# Fermi velocity of InAg (WC type) and the strain along [11-20] under uniaxial stress required for a given value

Calculations with RPBE in SIESTA are carried out at several values of the strain along [11-20] under uniaxial stress until the Fermi velocity of InAg (WC type) lies within 0.01 ×10⁵ m/s of 11.07 ×10⁵ m/s. Calculations are available at the following settings only: 0, +0.75, +1.5 and +2.25 %.

The first calculation, at 0 %, yields 11.23 ×10⁵ m/s. At the extreme setting used first, the value was too high. This leaves only the settings on one side to be tried. The run at +1.5 % gives 11.10 ×10⁵ m/s. The change was in the right direction but too small, and +2.25 %, further along, is tried next, giving 11.07 ×10⁵ m/s. This falls within the tolerance of the target, so the search ends.